We searched for the biaxial strain in the (001) plane that brings the band gap of ZrSO (P4/nmm) to 0.744 eV within 0.010 eV, using LDA in CP2K. No setting other than -1.5, -0.75, 0, +0.75 and +1.5 % can be run.

The first run, at -1.5 %, gives 0.462 eV. Since the first run was already at an end of the range and came out too low, all remaining settings lie on one side. -0.75 % is next and gives 0.534 eV. A linear estimate from the last two runs puts the target at about +1.44 %, so we run the closest setting, +1.5 %, and get 0.747 eV. This lies close enough to the target of 0.744 eV, and the search is complete after three runs.